# Finding a crystal with a chosen surface energy among films with (110) faces that contain tantalum

We have 10 films with (110) faces that contain tantalum and want one with a surface energy of 2.343 J/m², give or take 0.050 J/m². The surface energy is calculated with PBE, using VASP 6.6.1, for one crystal at a time. For each candidate, the mean nearest-neighbour distance is known from previous calculations. We list these values first.

| candidate | crystal structure | film | mean nearest-neighbour distance (Å) |
|---|---|---|---|
| TaNbW3(110) | I4mm | 6.8 Å | 2.721 |
| TaCoSb(110) | half-Heusler | 6.3 Å | 2.520 |
| TaSi2(110) | I4/mmm | 9.3 Å | 2.663 |
| TaIrSi2(110) | Pmn2_1 | 10.0 Å | 2.448 |
| Ta(110) | bcc | 11.7 Å | 2.806 |
| Ta2O5(110) | Cmmm | 11.1 Å | 1.914 |
| TaNbRu2(110) | P4/mmm | 6.5 Å | 2.666 |
| Ta2NbSiC2(110) | I4mm | 6.6 Å | 2.194 |
| HfTaNbC3(110) | I4mm | 6.8 Å | 2.187 |
| TaAs2(110) | C2/m | 9.5 Å | 2.619 |

We can use what is known about films with (110) faces that contain tantalum. In earlier results, those with a larger mean nearest-neighbour distance mostly had a higher surface energy, and we choose the next candidate accordingly. The search starts at HfTaNbC3(110), and the surface energy we obtain is 1.451 J/m². To bring the result up, we pick a crystal with a larger mean nearest-neighbour distance, namely TaCoSb(110) at 2.520 Å. The calculation gives 1.143 J/m². Here the rule of thumb fails: TaCoSb(110) takes us further from the target. The mean nearest-neighbour distance alone does not decide the result, but we continue. Since we are below the target, we move to a larger mean nearest-neighbour distance. The candidate is Ta(110) (2.806 Å), and it gives 2.332 J/m². This crystal is the one we were looking for, since its result lies within the tolerance of the target.